This part of the data set looks for a crystal among 10 crystals that contain tungsten whose formation energy is −0.4047 eV/atom, to within 0.1000 eV/atom. Candidates are calculated one after the other with r2SCAN in VASP 6.6.1.

The known mean atomic masses of the candidates are given in the table that follows.

```
candidate    structure  mean atomic mass (u)
TaWMo             Fmm2                   154
W3Mo5N8             Pm                    71
Hf2WSiO8         I-4m2                    58
NiPt4WMoSi5         Pm                   105
Sr2WMoO6         Fm-3m                    55
Ti3Al2W3C4       P-3m1                    66
RuWO4           I4_1md                    58
W2Si3Ge           Aem2                    87
W2SiGe            Cmmm                   117
Ba2WTeO8           I-4                    60
```

In earlier results for crystals that contain tungsten, a higher formation energy mostly appears together with a higher mean atomic mass, and the search used this relation to decide which candidates to calculate.

The first candidate is W2Si3Ge, which gives −0.1769 eV/atom. The result is too high. A crystal with a lower mean atomic mass is chosen next, namely W3Mo5N8, with 71 u, and the calculation gives −0.4346 eV/atom. With this the search ended, since this crystal meets the target of −0.4047 eV/atom, after two runs in total.